**Pressure as a handle on the maximum atomic spin moment of Ba2TaFeO6 (P4/mmm)**

For Ba2TaFeO6 (P4/mmm), we want the pressure that gives a maximum atomic spin moment of 3.38 μB within 0.03 μB. Calculations with PBEsol in SIESTA 5.4.2 settle this. We can run the calculations at 0, 3, 6, 9 and 12 GPa, and at no other settings.

The search begins with a run at 0 GPa, which gives 3.50 μB.

An extreme setting was used first, and the result was too high. The remaining candidates all lie on one side of it. Next is 3 GPa, with a result of 3.39 μB.

This meets the target of 3.38 μB within the tolerance, so no further runs are needed. In total the search took two runs.